We look for a crystal with a density of 4.584 g/cm³, allowing 0.200 g/cm³. There are 14 candidates, all crystals that contain arsenic. The calculations use MACE-MPA-0 in MACE, one candidate at a time.

The mean atomic mass of each candidate is already known:

| candidate | structure | mean atomic mass (u) |
|---|---|---|
| KAs2 | cubic Laves | 62.98 |
| GaIn2SbAs2 | P3m1 | 95.16 |
| AlGaIn2AsP3 | Pmm2 | 61.77 |
| FeReAs | P-62m | 105.66 |
| Ga7As3PN3 | R3m | 56.13 |
| Mg7MnAs4 | P-42m | 43.73 |
| As2O3 | P-3m1 | 39.57 |
| In8Sb3As3P2 | P3m1 | 98.16 |
| NaTi2AsC | P4mm | 41.13 |
| Al3AsN2 | Imm2 | 30.65 |
| Al5GaAs5P | Cm | 50.85 |
| Al2In3As4P | R3m | 72.91 |
| Al4GaSb2As3 | I-4m2 | 64.59 |
| Ta2As3P | C2/m | 102.94 |

Among crystals that contain arsenic, earlier results link mean atomic mass and density. A higher mean atomic mass mostly means a higher density. We pick candidates on that basis. Al3AsN2 is calculated first. Its density is 3.728 g/cm³. The value is too low. A higher mean atomic mass should help, so we try NaTi2AsC (41.13 u). It gives 3.432 g/cm³. This is further from the target, not closer. So the mean atomic mass is not the only factor. We go on with the search after NaTi2AsC. To raise the result, Al5GaAs5P, with a higher mean atomic mass of 50.85 u, is calculated next: 3.682 g/cm³. This is too low, so we need a higher mean atomic mass. AlGaIn2AsP3 has 61.77 u. Its result is 4.226 g/cm³. From the last two results, a straight line points to a mean atomic mass near 68.96 u. Al2In3As4P is nearest among the rest, at 72.91 u. It gives 4.597 g/cm³. So this is the crystal we wanted. It meets 4.584 g/cm³.